Finding the pressure that gives Zn3GaInO6 (R3m) a wanted lattice parameter a

For Zn3GaInO6 (R3m), we look for the pressure that brings the lattice parameter a to 3.26 Å, within 0.01 Å. Each setting is calculated with PBE, using SIESTA. Possible runs are restricted to the settings 0, 5, 10 and 15 GPa.

A first calculation at 0 GPa gives 3.36 Å. The value so far is too high. Since pressure usually shortens the lattice parameters, the next setting should lie on the side that corrects this, so the next run uses 5 GPa. It gives 3.32 Å. The direction was right but the step too small. A run at 10 GPa gives 3.29 Å. From the last two results, a straight line meets the target at roughly 15.0 GPa. The run at 15 GPa, the closest available, gives 3.26 Å. That is close enough to the target 3.26 Å, and the search ends after four runs.